The task: find, among 12 crystals of space group P2/m, a crystal whose formation energy is -0.311 eV/atom within 0.060 eV/atom. We run LDA in SIESTA, one candidate at a time. The table shows the mean nearest-neighbour distance of every candidate, taken from earlier calculations.

| candidate | mean nearest-neighbour distance (Å) |
|---|---|
| ZrMoCl4 | 2.486 |
| Bi4Te3Se3 | 2.971 |
| HfTaC2 | 2.227 |
| VCrTe4 | 2.661 |
| Co2CuAg3 | 2.535 |
| VW2MoSi8 | 2.549 |
| TiTaC2 | 2.151 |
| RbY2AgF8 | 2.250 |
| HfTiTe2Se2 | 2.638 |
| VMo3N4 | 2.100 |
| InSbTe3 | 2.976 |
| ZrTaC2 | 2.237 |

For crystals of space group P2/m, earlier results point to a pattern: when the mean nearest-neighbour distance is larger, the formation energy is mostly higher as well. We choose candidates with that in mind.

The first candidate is TiTaC2, and its formation energy comes out as -0.921 eV/atom.

That is too low, so the next pick has a larger mean nearest-neighbour distance: RbY2AgF8, at 2.250 Å. It gives -3.713 eV/atom.

RbY2AgF8 went the wrong way despite its mean nearest-neighbour distance. So mean nearest-neighbour distance alone does not decide it, and the search goes on. Since that is too low, we choose InSbTe3, with a larger mean nearest-neighbour distance of 2.976 Å, and obtain -0.197 eV/atom.

The linear estimate from the last two results is a mean nearest-neighbour distance of about 2.952 Å. Of those left, Bi4Te3Se3 is nearest at 2.971 Å: -0.314 eV/atom.

That matches the target -0.311 eV/atom within the tolerance, so this is the crystal we wanted.